At which pressure does the minimum direct gap of NaBr (rock salt) come to 3.860 eV, within 0.020 eV? This is determined below with LDA+SOC in Elk. The calculations were carried out on structures that had already been relaxed with r2SCAN. The settings considered here are restricted to 0, 1.5, 3 and 4.5 GPa.

An initial run is made at 0 GPa and results in 3.672 eV.

The first calculation used the setting at one end of the range and gave a value below the target. The search was accordingly restricted to the remaining side, where 1.5 GPa yielded 3.850 eV.

The result is therefore sufficiently close to the target of 3.860 eV, and no further runs were needed.